The question is which of 10 films that contain tantalum has a density of states near the Fermi level of 0.35 states/eV per atom, within 0.02 states/eV per atom. Candidates were calculated one after another with PBE using VASP 6.6.1.

The candidates are listed below together with their mean nearest-neighbour distance, as determined in earlier calculations.

```
candidate      crystal structure                   film  mean nearest-neighbour distance (Å)
Ta2NbSi6(001)               C222                 13.2 Å                                2.593
TaAl2Ni(100)               I-4m2                  7.6 Å                                2.534
Ta2VN3(11-20)                  –  9 Å, V at the surface                                2.118
TaNbSi2(010)                Amm2                  4.9 Å                                2.589
TaMnSi4(100)                C2/m                  3.9 Å                                2.476
TaNbC2(11-20)              P-6m2                  7.4 Å                                2.086
TaMoO4(001)               P2_1/c                  5.0 Å                                1.923
Ta2Nb3N5(010)               Amm2                 14.8 Å                                2.185
TaNbW2(001)                 C2/c                  4.6 Å                                2.608
TaSi2(100)                I4/mmm                  9.8 Å                                2.613
```

Earlier results for films that contain tantalum show that those with a larger mean nearest-neighbour distance mostly have a higher density of states near the Fermi level. This relation was used to guide the choice of candidates.

The calculation for Ta2VN3(11-20), taken first, gave 0.31 states/eV per atom. A crystal with a larger mean nearest-neighbour distance was needed after this low value, and TaMnSi4(100), at 2.476 Å, was calculated, giving 0.75 states/eV per atom. By a linear estimate from the two latest results, the target corresponds to a mean nearest-neighbour distance of about 2.151 Å. The closest remaining candidate, Ta2Nb3N5(010) at 2.185 Å, yielded 0.35 states/eV per atom. This crystal was therefore identified as the one sought, after three runs.